Among 11 films that contain indium, the search looks for a surface energy of 0.99 J/m², allowing 0.03 J/m². Each candidate is calculated separately with PET-OMAD-S in UPET.

The table lists the mean nearest-neighbour distance of every candidate, taken from earlier calculations.

| candidate | crystal structure | film | mean nearest-neighbour distance (Å) |
|---|---|---|---|
| AlIn2Sb2As(11-20) | P3m1 | 8.9 Å | 2.6472 |
| In2AsP(11-20) | R3m | 8.5 Å | 2.5627 |
| ScInN2(010) | Cmmm | 4.6 Å | 2.1866 |
| In3AsP2(010) | Imm2 | 18.9 Å | 2.5507 |
| Sc2Al2InN5(110) | C2/m | 11.7 Å | 2.0036 |
| Al2Ga2InAs5(100) | I-4m2 | 8.1 Å | 2.4629 |
| AlIn2SbAs2(11-20) | P3m1 | 6.5 Å | 2.5849 |
| GaIn2SbAs2(11-20) | P3m1 | 4.3 Å | 2.5480 |
| YSc2In2N5(010) | Immm | 7.0 Å | 2.2689 |
| In4CdAs4S(11-20) | R3m | 6.5 Å | 2.5801 |
| In2AgAsSe2(100) | I-4m2 | 8.5 Å | 2.5841 |

Among films that contain indium, a larger mean nearest-neighbour distance has mostly gone with a lower surface energy in earlier results. The search uses this as a guide.

The calculation for In3AsP2(010) comes first and yields 0.68 J/m². Since the value is below the target, the search moves to a smaller mean nearest-neighbour distance. Al2Ga2InAs5(100), at 2.4629 Å, yields 0.65 J/m². Contrary to the rule of thumb, Al2Ga2InAs5(100) lies further from the target. Factors other than the mean nearest-neighbour distance play a part. The search goes on. Since the value is below the target, the search moves to a smaller mean nearest-neighbour distance. YSc2In2N5(010), at 2.2689 Å, yields 0.99 J/m². This matches 0.99 J/m² within the tolerance. The search ends here.